Which of the tantalum-doped crystals that contain oxygen has the required change in volume per atom

Exercise: which of 11 tantalum-doped crystals that contain oxygen has a change in volume per atom of 1.637 %, within 0.080 %? The change in volume per atom is calculated one candidate at a time with r2SCAN in the unnamed plane-wave code. Values of distance to the site's neighbours for the candidates, known from earlier calculations, are given in the table.

\begin{tabular}{lrrr}
\hline
candidate & crystal structure & defect & mean distance to neighbours (Å) \\
\hline
Li2NbOsO6 & R-3 & Ta-doped, cell of 40 atoms & 1.9762 \\
LaSbO4 & Pbcn & Ta-doped, cell of 48 atoms & 2.0021 \\
HfW2O8 & P-3m1 & Ta-doped, cell of 33 atoms & 1.8476 \\
CaTiO3 & Pnma & Ta-doped, cell of 40 atoms & 1.9746 \\
Sr2TiO4 & I4/mmm & Ta-doped, cell of 63 atoms & 1.9736 \\
ReMoO6 & P4mm & Ta-doped, cell of 32 atoms & 1.9772 \\
ZrSiO4 & I4\_1/amd & Ta-doped, cell of 48 atoms & 2.1695 \\
SrZrTeO6 & P312 & Ta-doped, cell of 54 atoms & 2.0044 \\
LuVO4 & I4\_1/a & Ta-doped, cell of 24 atoms & 1.8642 \\
Ba2ZrO4 & I4/mmm & Ta-doped, cell of 35 atoms & 2.0215 \\
Ca2Sn3O8 & C2/m & Ta-doped, cell of 26 atoms & 2.0134 \\
\hline
\end{tabular}

Among tantalum-doped crystals that contain oxygen, a larger distance to the site's neighbours mostly goes with a smaller change in volume per atom, according to earlier results. The search uses this rule.

A first calculation, for Ta-doped Li2NbOsO6, yields a change in volume per atom of 0.668 %.

The result is below target, so a smaller distance to the site's neighbours is called for. Ta-doped LuVO4 has 1.8642 Å and comes out at 1.661 %.

The result meets the target of 1.637 %, so this is the crystal that was looked for.